This entry records a search for the biaxial strain in the (11-20) plane at which KNiP3O9 (R3) attains a strain normal to the plane of −0.637 % to within 0.070 %, using PBE in VASP. For this question the available runs cover -1.5, -0.75, +0.75 and +1.5 % only.

The first run, at −1.5 %, gives 0.724 %.

So far the result is too high. It is known that a crystal that is stretched in a plane usually gets thinner across it, so +0.75 % is the natural next step, and it gives −0.345 %.

By a linear estimate from the last two runs, the target should lie near +1.36 %. Using the closest available setting, +1.5 %, gives −0.670 %.

The result lies within the allowed deviation from the target, so the search ends after three runs.